Finding the share of N replaced by P at which BN (wurtzite) reaches a target lattice parameter a

Calculations with PBE in SIESTA 5.4.2 were used to determine the share of N replaced by P at which BN (wurtzite) attains a lattice parameter a of 3.1220 Å, within 0.0300 Å. Within this study, runs can be made at 0, 16.7, 66.7, 83.3 and 100 % and at no other setting.

Starting from 0 %, we obtain 2.5628 Å.

16.7 % was tried next, because the first run, made at the end of the range of settings, gave a value that was too low and left candidates on one side only. It gave 2.6855 Å.

At 83.3 %, the setting closest to the linear estimate of 76 %, the result is 3.1157 Å.

No further settings were tried, as this value falls within the tolerance. The search thus required three runs.